The question: which of 12 crystals of space group I-4 has a band gap of 1.1 eV, within 0.1 eV? The band gap is calculated with LDA in GPAW 26.7.0, for one candidate at a time. From earlier calculations we have the volume per atom of all candidates. The table lists them.

```
candidate   volume per atom (Å³)
Na2SbPN4                  12.544
MgCdGe2P4                 21.496
SrHfTiPbO6                12.419
Li2GaInTe4                29.661
AlInCdSe4                 25.352
Si5GeN8                    9.767
MgSO4                     16.475
MgCdSi2P4                 20.345
ZnGaInSe4                 23.925
MgCdSn2P4                 24.191
ZnGa2S4                   19.825
MgBeSi2As4                20.563
```

For crystals of space group I-4, earlier results link volume per atom and band gap. Where the volume per atom is larger, the band gap is mostly smaller. That steers the search.

1. Start with MgCdGe2P4. The calculated band gap is 1.3 eV.
2. That is too high. So we pick a crystal with a larger volume per atom: ZnGaInSe4, whose volume per atom is 23.925 Å³. It gives 1.1 eV.

This is the crystal we were looking for.